The task is to find which of 13 crystals of space group C2/m has a longitudinal speed of sound of 5.82 km/s, within 0.20 km/s. We calculate the longitudinal speed of sound for one candidate at a time with MACE-MPA-0+D3(BJ) in MACE.

From earlier calculations we already know the volume per atom of every candidate. The values are collected here:

| candidate | volume per atom (Å³) |
|---|---|
| Mg4ZnO5 | 9.441 |
| SrCaO4 | 13.901 |
| Cs2PbSe3 | 39.955 |
| Sc2AlGa2N5 | 10.042 |
| Hf2Zn2GeO8 | 12.261 |
| Ca2MgHg3O6 | 15.957 |
| CaMg2Hg3O6 | 14.660 |
| Sr2TaBiO6 | 14.972 |
| Sc5InN6 | 11.383 |
| Sc2AlAg3O6 | 12.897 |
| LaTaSn2O6 | 15.450 |
| LaMg2TaO6 | 13.550 |
| Zn2GePb2O8 | 13.398 |

Within crystals of space group C2/m, earlier results link the two properties. Crystals with a larger volume per atom mostly have a lower longitudinal speed of sound, and we pick the next candidate with this in mind.

The search begins with Sc2AlAg3O6. Its longitudinal speed of sound is 6.07 km/s. That is too high, so we move to a crystal with a larger volume per atom: SrCaO4, at 13.901 Å³. It gives 5.90 km/s. This is the one we were looking for, found after two runs.